How strain along [010] under uniaxial stress controls the mean nearest-neighbour distance of Mg4H7F (Amm2)

We look for the strain along [010] under uniaxial stress that gives Mg4H7F (Amm2) a mean nearest-neighbour distance of 1.920 Å, to within 0.001 Å. Each run is a PBEsol calculation in Quantum ESPRESSO. Each run must use one of the listed settings. These are -1.5, -1, -0.5 and 0 %.

At 0 %, the first run gives 1.934 Å.
We know that stretching a crystal usually moves its atoms apart. The current value is too high. This points to -0.5 % as the next setting. The result is 1.930 Å.
By a straight line through the last two points, the target lies at about -1.75 %. The run at -1.5 %, the nearest setting, gives 1.920 Å.
Close enough. The target of 1.920 Å is reached, and the search ends after three runs.